Which strain along [110] under uniaxial stress brings the volume per atom of NbMo (CsCl type) to 16.192 Å³, within 0.005 Å³? Calculations with PET-OMAD-S in UPET can answer this. Please keep in mind that only -3, -2, -1 and 0 % can be computed. Intermediate settings are not accessible.

At −2 %, the calculation gives 16.225 Å³.

At this point the result is too high. It is known that stretching a crystal usually gives it more volume, so the search moves to −3 %. This gives 16.192 Å³. This agrees with 16.192 Å³ within the tolerance, so no further runs are needed.